**The strain along [100] under uniaxial stress at which HfPtS4 (P2/m) reaches a target band gap**

For HfPtS4 (P2/m), we search for the strain along [100] under uniaxial stress at which the band gap equals 0.738 eV within 0.002 eV. All runs use optB88-vdW in CP2K. A relaxation with PBE+D3(BJ) provides the crystal structures used here. Runs are possible at -1.5, 0, +1.5 and +3 %, and at no other setting.

We begin with 0 %. The result is 0.719 eV. The value is too low. A single run cannot show the direction, so a second run at -1.5 % follows and gives 0.653 eV. The last step went the wrong way, so we try +3 %, on the other side. It gives 0.741 eV.

The target lies between the results at 0 % and +3 %, so we run at +1.5 %, between them. It gives 0.737 eV. That is close enough to the target 0.738 eV, and the search ends. It takes four runs in total. An interpolation between the runs gives about +1.88 % for exactly 0.738 eV.